**Setting the strain normal to the plane of Cs3KAg2Sb2 (Pm) by varying the biaxial strain in the (001) plane**

Calculations with PBE in VASP are used to find the biaxial strain in the (001) plane at which the strain normal to the plane of Cs3KAg2Sb2 (Pm) equals -2.5 % within 0.3 %. Runs are restricted to -3, -1.5, +1.5 and +3 %, and the search is confined to these settings.

The search begins at -3 %, with a result of 4.4 %.
It is known that a crystal that is stretched in a plane usually gets thinner across it. Because the current value is too high, the next run used -1.5 % and obtained 2.1 %.
A linear estimate puts the target at roughly +1.5 %, so the next run is at +1.5 %, the closest setting. It gives -1.9 %.
The step helped but fell short. Further on, at +3 %, the result is -3.6 %.
The search ends without a match. The target of -2.5 % lies between the results for +1.5 % and +3 %, which are adjacent settings, yet both miss the tolerance. Of the two, +1.5 % comes closest with -1.9 %. Linear interpolation puts the target near +2.0 %.